The biaxial strain in the (0001) plane at which La4Y2O9 (R3) reaches a chosen minimum optical phonon frequency

The question is which biaxial strain in the (0001) plane gives La4Y2O9 (R3) a minimum optical phonon frequency of 77.1 cm⁻¹, to within 0.6 cm⁻¹, and it is answered by MACE-MPA-0 calculations in MACE. Calculations are available only at -1, -0.5, 0, +0.5 and +1 %, so the answer has to be chosen from among these settings.

At 0 %, the first run gives a value of 78.7 cm⁻¹. Since the result is too high and a single point gives no direction, a second run at −0.5 % is needed. It yields 80.7 cm⁻¹. A straight line through the last two runs reaches the target at about +0.40 %. The nearest available setting is +0.5 %, which gives 75.9 cm⁻¹. The search therefore stops without success. The results for 0 % and +0.5 %, two neighbouring settings, enclose 77.1 cm⁻¹, but neither is within the tolerance. We report +0.5 % as the closest, with 75.9 cm⁻¹, and note that a straight line between the two results reaches the target at about +0.29 %.